Which of 12 crystals that contain niobium has a density of states near the Fermi level of 0.974 states/eV per atom, to within 0.030 states/eV per atom? We calculate the density of states near the Fermi level for one candidate at a time, using r2SCAN in the unnamed plane-wave code. From earlier calculations we already know the volume per atom of each candidate:

| candidate | volume per atom (Å³) |
|---|---|
| Ti3Nb3C4 (P3m1) | 12.8 |
| TaNbW2 (F-43m) | 16.8 |
| NbMo3N4 (P4/mmm) | 10.3 |
| Nb2MoCN2 (P3m1) | 10.8 |
| Nb2W (I4/mmm) | 17.2 |
| TaNbMo (I4mm) | 17.1 |
| HfNbV2N4 (P4/mmm) | 10.4 |
| Nb2Co3Mo (R-3m) | 13.6 |
| TiNbC (P3m1) | 13.5 |
| Nb3AgPtW3 (Pmmm) | 16.7 |
| NbRuPb2O6 (P4/mmm) | 12.9 |
| NbVN2 (Pmm2) | 9.7 |

For crystals that contain niobium, earlier results suggest that the density of states near the Fermi level is mostly higher where the volume per atom is larger. This is our guide in choosing the next candidate.

We begin with TaNbW2, which gives a density of states near the Fermi level of 0.688 states/eV per atom.

The result is below the target, so the next candidate should have a larger volume per atom. We choose Nb2W, with 17.2 Å³, and get 0.955 states/eV per atom.

This is close enough, so this crystal is our answer after two runs.